Searching crystals that contain manganese for a chosen Debye temperature

Which of 12 crystals that contain manganese has a Debye temperature of 358 K, within 20 K? We calculate the Debye temperature for one candidate at a time with PET-OMat-S in UPET. The table below shows the volume per atom of each candidate, as found in earlier calculations.

| candidate | structure | volume per atom (Å³) |
|---|---|---|
| MnRhB2P2 | Pm | 11.1 |
| Mn2NiPdSb2 | R3m | 18.7 |
| TiMnZnPb | Pmm2 | 17.9 |
| Mn2ReSn | Heusler | 14.0 |
| MnCrB8 | C2/m | 7.3 |
| TaV2Mn3Sn2 | Amm2 | 15.6 |
| MnNi4PdPt2 | Pmm2 | 13.0 |
| Mn4SbAs3 | P-6m2 | 17.2 |
| HfMnGa2 | Cmmm | 16.4 |
| LuMnRh2 | Heusler | 16.3 |
| Mn3FeCo4B4 | Amm2 | 8.8 |
| Sr4MnPdO6 | C2/m | 15.6 |

For crystals that contain manganese, earlier results show that a larger volume per atom mostly goes with a lower Debye temperature. This guides the choice.

The first candidate is HfMnGa2. Its Debye temperature comes out as 264 K. This lies below the target. We move to a smaller volume per atom and pick TaV2Mn3Sn2 (15.6 Å³). It gives 328 K. The result falls short of the target, so a smaller volume per atom is needed. Mn2ReSn has 14.0 Å³ and gives 253 K. The rule of thumb failed for Mn2ReSn. Its result is further from the target, so volume per atom is not the whole story. The search continues. Since the value is too low, the next candidate has a smaller volume per atom. That is MnNi4PdPt2, with 13.0 Å³. Its result is 346 K. This is the crystal we looked for.